The shear modulus of 13 crystals that contain arsenic is calculated one by one with PET-OMAD-S in UPET until one comes to 27.8 GPa within 2.0 GPa.

Earlier calculations give the volume per atom of each candidate, listed below.

| candidate | volume per atom (Å³) |
|---|---|
| AlInSbAs (P3m1) | 28.599 |
| InAs (wurtzite) | 28.274 |
| GaB3As2N2 (P3m1) | 11.148 |
| GaAl3As4 (Pm-3m) | 18.169 |
| In5Sb3As2 (R3m) | 32.015 |
| PdPtSbAs (P3m1) | 18.961 |
| Sc2ZrAs2Se2 (Pmmm) | 21.858 |
| GaAs (wurtzite) | 22.709 |
| MgPbAs2 (P3m1) | 28.911 |
| InAs (Pa-3) | 25.638 |
| Al5Sb4As (Cm) | 27.840 |
| B3SbAs2 (I-4m2) | 14.952 |
| InAs (NiAs type) | 23.044 |

Earlier results for crystals that contain arsenic show that those with a larger volume per atom mostly have a lower shear modulus. This trend guides the choice of candidates, and it applies only to crystals that contain arsenic. The first candidate is InAs (NiAs type), with a shear modulus of 15.5 GPa. This is too low, so a crystal with a smaller volume per atom is next: PdPtSbAs, with 18.961 Å³. It gives 17.8 GPa. Too low: the search moves to a smaller volume per atom, choosing B3SbAs2 (14.952 Å³). The result is 88.6 GPa. The last two results, joined by a straight line, point to a volume per atom of about 18.395 Å³. Of the remaining crystals, GaAl3As4 (18.169 Å³) is nearest, with 28.5 GPa. This crystal is the one sought, and the search ends after four runs.